Screening crystals that contain iron for a chosen net spin moment per atom

A net spin moment per atom of 0.48 μB, within 0.04 μB, is sought among 9 crystals that contain iron, calculating the candidates one by one with PBE in GPAW 26.7.0. For each candidate the mean nearest-neighbour distance is known from earlier calculations and appears in the following table.

| candidate | mean nearest-neighbour distance (Å) |
|---|---|
| AlFe2BiO6 (R3) | 1.991 |
| FeCoPt2 (Pmmm) | 2.680 |
| K2FeAgF6 (Fm-3m) | 2.238 |
| SrFeCO2 (P4/mmm) | 2.090 |
| FeCoAgPb (F-43m) | 2.787 |
| ScNbFe4 (P-6m2) | 2.562 |
| FeCl2 (rutile) | 2.447 |
| InFe2Co4Si (R-3m) | 2.402 |
| K2FeCuBr6 (P4/mmm) | 2.782 |

Earlier results for crystals that contain iron show that those with a larger mean nearest-neighbour distance mostly have a larger net spin moment per atom. The choice of candidate follows this rule.

Starting with ScNbFe4, the result is 0.98 μB. Too high. Moving to a smaller mean nearest-neighbour distance, the next candidate is K2FeAgF6 (2.238 Å), which gives 0.50 μB. This crystal matches the target, and the search ends here.